This search covers 11 crystals of space group C2/m. The aim is a minimum direct gap of 1.35 eV, within 0.10 eV, calculated with LDA (VWN) in FLEUR, one crystal after another. We take structures that were relaxed beforehand with r2SCAN+D3(BJ), not with the method of these calculations.

Each candidate comes with a known mean atomic mass, as follows:

| candidate | mean atomic mass (u) |
|---|---|
| Sc6Te7Se2 | 88 |
| YCl3 | 49 |
| Hg3Bi2S2Cl8 | 91 |
| PtSnS4 | 74 |
| BiI | 168 |
| Mo2SeS3 | 61 |
| GaSe | 74 |
| Cd3Bi2S2Cl8 | 74 |
| AlSe | 53 |
| AlCl3 | 33 |
| ZrHf2Se2S4 | 82 |

Among crystals of space group C2/m, a higher mean atomic mass mostly goes with a smaller minimum direct gap, according to earlier results. The search uses this to pick candidates.

1. We begin the search at AlSe, which yields 1.95 eV.
2. Too high. We pick Mo2SeS3 with a higher mean atomic mass of 61 u and obtain 1.45 eV.

This crystal fits 1.35 eV, so the search closes after two runs.